For ZrSn3S8 (single layer), the electron affinity should reach 5.913 eV, within 0.006 eV. The task is to find the strain along the line at right angles to a shortest lattice vector under uniaxial stress at which this happens. Each run is a PBE calculation in GPAW 26.7.0. The set of possible settings is -1.5, -0.75, 0, +0.75 and +1.5 %, and no others can be run.

The first run, at −1.5 %, gives 5.823 eV.

The first result, taken at the outermost setting, was under the target. The search can only move one way from there, so −0.75 % followed, giving 5.856 eV.

A straight line through the last two runs reaches the target at about +0.55 %. The nearest available setting is +0.75 %. It gives 5.911 eV.

This result is within the tolerance of the target. The search ends here.